There are 13 crystals that contain gallium to choose from. We want one with a lattice thermal conductivity at 300 K of 20.52 W/(m K), give or take 2.00 W/(m K). We calculate one candidate at a time with r2SCAN in the unnamed code.

For each candidate, the mean atomic mass is known in advance. The values are listed here.

| candidate | structure | mean atomic mass (u) |
|---|---|---|
| AlGa3P4 | Amm2 | 45.01 |
| AlGa4P5 | R3m | 46.07 |
| Al3GaAsP3 | Pmm2 | 39.81 |
| Ga7InSb8 | F-43m | 98.56 |
| AlGa2SbAs2 | P3m1 | 73.01 |
| Ga5InP6 | P3m1 | 54.11 |
| Ga3Ru | P4_2/mnm | 77.56 |
| GaInSbAs | Pmc2_1 | 95.31 |
| GaB2P3 | P3m1 | 30.71 |
| AlGa5As2P4 | P3m1 | 54.11 |
| AlGa2InAs4 | P3m1 | 72.62 |
| AlGa3P4 | P3m1 | 45.01 |
| Ga4In3As7 | R3m | 81.99 |

I used a trend from earlier results for crystals that contain gallium. In these, a higher mean atomic mass mostly comes with a lower lattice thermal conductivity at 300 K.

For AlGa5As2P4, the first candidate, we get 27.57 W/(m K).

That value is too high. We move to a higher mean atomic mass and take AlGa2InAs4, whose mean atomic mass is 72.62 u. The result is 21.47 W/(m K).

The value is close enough to 20.52 W/(m K). This crystal is the answer.